Which of the films that contain iodine has the wanted electron affinity?

We search 12 films that contain iodine for a crystal whose electron affinity is 3.25 eV to within 0.10 eV. Each candidate is calculated separately with PBEsol, using the unnamed code. For each candidate, the mean nearest-neighbour distance is available from earlier calculations:

```
candidate          crystal structure                     film  mean nearest-neighbour distance (Å)
CuI(110)                 zinc blende                   12.6 Å                                 2.53
Rb2SiI5Br(100)                  I4mm                   15.8 Å                                 2.83
Cd2As3I(001)                    C2/c                   11.7 Å                                 2.60
InI(010)                           –  12 Å, In at the surface                                 3.19
Cs3RbI2Br2(10-10)               R-3m                    4.5 Å                                 3.38
AgIO4(001)                    I4_1/a                    5.8 Å                                 1.88
SrCaSbI(110)                  P4/mmm                   16.5 Å                                 3.16
KInI2(010)                         –   12 Å, K at the surface                                 3.34
InTlI2(010)                        –  12 Å, Tl at the surface                                 3.23
SrBiIO2(100)                    Cmcm                    8.8 Å                                 2.44
PtI2(001)                     P2_1/c                   10.2 Å                                 2.60
BaScIO2(100)                    Cmcm                   12.1 Å                                 2.32
```

Earlier results for films that contain iodine show that those with a larger mean nearest-neighbour distance mostly have a smaller electron affinity, and we use this to guide the choice.

We start with AgIO4(001), which gives 6.78 eV. Because the last result is too high, the next choice is SrCaSbI(110), a crystal with a larger mean nearest-neighbour distance (3.16 Å). It gives 3.25 eV. This crystal meets the target within the tolerance, and no further candidates need to be checked.